# A target Young's modulus among crystals that contain arsenic

The task is to pick from 10 crystals that contain arsenic the one whose Young's modulus is 88 GPa, to within 2 GPa. Each candidate in turn is calculated with PET-OMat-S, using UPET. From earlier calculations, the candidates have these volumes per atom:

```json
[
  {"candidate": "In4Sb3As", "structure": "P-43m", "volume per atom (Å³)": 34.75},
  {"candidate": "AlGaIn2As4", "structure": "Pmm2", "volume per atom (Å³)": 26.53},
  {"candidate": "Fe2SbAsS2", "structure": "P2_1", "volume per atom (Å³)": 15.59},
  {"candidate": "NaSc3HgSbAs3", "structure": "R3m", "volume per atom (Å³)": 29.08},
  {"candidate": "Al2Ga3Sb2As2P", "structure": "Cm", "volume per atom (Å³)": 25.46},
  {"candidate": "Al3GaSb2As2", "structure": "Fmm2", "volume per atom (Å³)": 26.80},
  {"candidate": "Mn3Pd3AsP2", "structure": "P-6", "volume per atom (Å³)": 14.71},
  {"candidate": "Ca2Y2As2C", "structure": "P-6m2", "volume per atom (Å³)": 26.03},
  {"candidate": "GaTlAsP", "structure": "P3m1", "volume per atom (Å³)": 26.15},
  {"candidate": "Ga3In2As3P2", "structure": "Cm", "volume per atom (Å³)": 24.74}
]
```

Earlier results for crystals that contain arsenic link the two properties: a larger volume per atom usually means a lower Young's modulus. We use this to choose.

In4Sb3As is tried first. Its Young's modulus is 48 GPa.

The value is too low. Next comes NaSc3HgSbAs3, whose volume per atom is smaller, at 29.08 Å³. It gives 33 GPa.

The result for NaSc3HgSbAs3 moved away from the target, against the rule of thumb. So volume per atom is not all that counts. The search goes on. Since the value is too low, the next candidate has a smaller volume per atom. That is Al2Ga3Sb2As2P, with 25.46 Å³. Its result is 87 GPa.

That matches the target of 88 GPa. The search ends here.